## Thickness of a film with (100) faces required for a target electron affinity in SiGeN2O (P2_1)

Calculations with PBE in GPAW were used to find the thickness of a film with (100) faces at which the electron affinity of SiGeN2O (P2_1) came to 4.3 eV, to within 0.1 eV. Runs were available for 4.8, 9.7, 14.5 and 19.3 Å, and only for these.

Starting at 9.7 Å, the calculation returned 4.1 eV. A second run was made at 19.3 Å, because the value was too low and one run did not show the direction. This run gave 3.9 eV. Going the other way, the next run at 4.8 Å gave 4.3 eV. The result lay within the tolerance of the target, so no further runs were made.